The Fermi velocity of TaC (rock salt) as a function of biaxial strain in the (001) plane

Goal: a Fermi velocity of 9.42 ×10⁵ m/s for TaC (rock salt), within 0.01 ×10⁵ m/s, by choice of biaxial strain in the (001) plane. The runs are done with PBEsol in GPAW 26.7.0. Only the settings -0.5, 0, +0.5 and +1 % are available for runs.

The first run, at 0 %, gives 9.56 ×10⁵ m/s. Too high, but a single point does not tell the direction. The second run, at +0.5 %, gives 9.49 ×10⁵ m/s.

From the last two runs, a linear estimate gives roughly +1.00 %. The nearest setting is +1 %, with a result of 9.42 ×10⁵ m/s. This falls within the tolerance. The search is complete after three runs.